# Strain normal to the plane of V (bcc) as a function of biaxial strain in the (001) plane

The question addressed here is which biaxial strain in the (001) plane gives V (bcc) a strain normal to the plane of 1.2 %, with a tolerance of 0.1 %. The answer is obtained from r2SCAN calculations in the unnamed plane-wave code. The set of admissible settings is restricted to -1, -0.5, +0.5 and +1 %.

At -0.5 %, the starting point, the calculation returns 0.6 %.

At this stage the result is too low. It is known that a crystal that is stretched in a plane usually gets thinner across it. The search therefore moves to -1 %, where the calculated value is 1.2 %. This value agrees with the target of 1.2 % within the tolerance, so no further run is required.